This search targets a volume per atom of 12.60 Å³ (within 0.01 Å³) for TaCo2Ru (P4/mmm) by varying the strain along [100] under uniaxial stress. All runs use PBEsol in VASP. For this question I was limited to -1.2, 0, +1.2 and +2.4 %.

I begin at 0 %, where I find 12.52 Å³. At this point my result was too low. It is known that stretching a crystal usually gives it more volume, so the next setting I chose was +1.2 %, and it yielded 12.56 Å³. Drawing a straight line through the two most recent results, I place the target at about +2.4 %. The calculation at +2.4 %, the closest setting available, yields 12.60 Å³. The result agrees with 12.60 Å³ within the tolerance, which concluded the search. In total I made three runs.

The following table collects these runs in the order I made them.

```
strain (%)  volume per atom (Å³)
0                          12.52
1.2                        12.56
2.4                        12.60
```